We run VASP with LDA at several values of the pressure until the lattice parameter c of Hf2NiRuSi2 (R-3m) lies within 0.010 Å of 22.272 Å. We restrict the calculations to the settings 0, 1.5, 3 and 6 GPa, since the setup admits no others.

We begin with a run at 1.5 GPa. It gives 22.332 Å.

So far the value is too high. We know that pressure usually shortens the lattice parameters. The next run therefore uses 3 GPa and returns 22.279 Å. The result meets the target of 22.272 Å within the tolerance, so the search stops here.